This report covers a search among 12 crystals that contain gallium for a maximum zone-centre phonon frequency without LO shift of 442 cm⁻¹ within 20 cm⁻¹. Each candidate is calculated separately with PET-OMAD-S in UPET. Starting point: bulk modulus per candidate, from earlier calculations.

| candidate | structure | bulk modulus (GPa) |
|---|---|---|
| GaB2SbAs2 | I-4m2 | 94 |
| Al3Ga2AsP4 | R3m | 78 |
| Ga2In4AsP5 | Pm | 66 |
| Ga5AsP2N2 | R3m | 96 |
| Y2Al3Ga3N8 | Pm | 158 |
| SrGa2P2 | P6_3/mmc | 59 |
| Ga5SbAsP3 | R3m | 67 |
| CaAl2GaAs | P3m1 | 54 |
| YAl6GaN8 | Pm | 174 |
| Ga5InSb2As4 | Pm | 54 |
| Ga3SbP2 | P3m1 | 66 |
| Al3GaSb2As2 | R3m | 56 |

For crystals that contain gallium, earlier results link a higher bulk modulus to a mostly higher maximum zone-centre phonon frequency without LO shift. The next candidate is chosen on that basis.

Run 1: YAl6GaN8, 810 cm⁻¹. The result is too high. Ga5AsP2N2, with a lower bulk modulus (96 GPa), follows and gives 587 cm⁻¹. The value exceeds the target. Next is Ga5SbAsP3, which has a lower bulk modulus (67 GPa). Result: 359 cm⁻¹. By a linear estimate the target corresponds to a bulk modulus of about 78 GPa. The nearest remaining candidate, Al3Ga2AsP4 (78 GPa), gives 448 cm⁻¹. That matches the target of 442 cm⁻¹, so this crystal is the one sought. The search is complete after four runs.